**Tuning the volume per atom of NbRu (P4/mmm) by strain along [110] under uniaxial stress**

The study seeks the strain along [110] under uniaxial stress at which NbRu (P4/mmm) has a volume per atom of 15.968 Å³, within 0.008 Å³. We run PBE in VASP to find it. Runs are available at -2.4, -1.2, 0, +1.2 and +2.4 % and at no other setting.

Our first run uses −1.2 % and returns 15.909 Å³. The value so far is too low. Since stretching a crystal usually gives it more volume, the search moves to 0 %, which gives 15.948 Å³. The step helps but not enough. A run further on, at +2.4 %, returns 16.036 Å³. With the target between the values at 0 % and +2.4 %, we try +1.2 %, between the two, and get 15.990 Å³. No available setting meets the tolerance. The neighbouring settings 0 % and +1.2 % bracket the target of 15.968 Å³, yet both miss it. Of the two, 0 % comes closest at 15.948 Å³. Linear interpolation places the target at about +0.6 %.